We look for a crystal among 17 crystals that contain nitrogen whose minimum direct gap is 5.234 eV, to within 0.080 eV. Candidates are calculated one by one with PBEsol in Quantum ESPRESSO 7.5.

For each candidate, the mean nearest-neighbour distance from earlier calculations is as follows.

```
candidate   structure  mean nearest-neighbour distance (Å)
ScAlBN3          P3m1                               1.7626
LaTiNO2    I2_12_12_1                               2.0670
K2PNO6             Pm                               1.6283
GaAl3N4          P3m1                               1.9033
Hf2SN2       P6_3/mmc                               2.2413
GaAl3N4         I-42m                               1.8996
Ga3AlN4         I-42m                               1.9134
HfSi5N8         F-43m                               1.8588
BN          NiAs type                               1.7494
GaAl3N4         P-4m2                               1.9011
GaN          P4_2/mnm                               1.9173
SiGe5N8         F-43m                               1.8835
YScN2           P-4m2                               2.1493
KYMgN2          P-4m2                               2.3975
Sc2AlGaN4         I-4                               1.9619
ScAlN2       I4_1/amd                               2.0385
ScAlN2          P-6m2                               2.0300
```

Among crystals that contain nitrogen, a larger mean nearest-neighbour distance has mostly gone with a smaller minimum direct gap in earlier results. We use this to pick the next candidate.

For the first candidate, KYMgN2, the minimum direct gap comes out as 1.552 eV.

Since the value falls short of the target, BN was taken next because of its smaller mean nearest-neighbour distance of 1.7494 Å. The result is 5.283 eV.

The search therefore ends with this crystal.